**Searching crystals of four elements for a chosen shear modulus**

Candidate by candidate, PET-MAD-S 1.6 calculations in UPET test 12 crystals of four elements for a shear modulus within 1.00 GPa of 34.88 GPa.

From earlier calculations, the volume per atom of each candidate is known. The values are as follows.

| candidate | structure | volume per atom (Å³) |
|---|---|---|
| Mg3Zn3Te5Se | P3m1 | 30.0 |
| KSr2AsBr2 | P-6m2 | 34.0 |
| LiY2Zn8In | Pmmm | 18.0 |
| CsSrBr2Cl | Pm | 40.5 |
| Sr2Ag2BiAs | P-6m2 | 27.5 |
| GaIn3As2N2 | Pmm2 | 20.0 |
| Ti2PdPtSi4 | Pm | 14.9 |
| La3GaIn2Pt3 | Amm2 | 23.2 |
| Rb2CuBiF6 | P4/mmm | 18.3 |
| Sr2AlInSn2 | P6_3mc | 30.3 |
| Zr3V2Ru3Si | P-6 | 16.5 |
| AlGa2P2N | Cm | 16.8 |

Earlier data on crystals of four elements suggest that the volume per atom and the shear modulus move apart: a larger volume per atom mostly comes with a lower shear modulus. The choice of candidates follows this.

We begin with Ti2PdPtSi4, which gives 40.69 GPa.

That is too high, so we pick a crystal with a larger volume per atom: LiY2Zn8In, with 18.0 Å³. It gives 35.06 GPa.

This crystal fits the target, and the search finishes after two runs.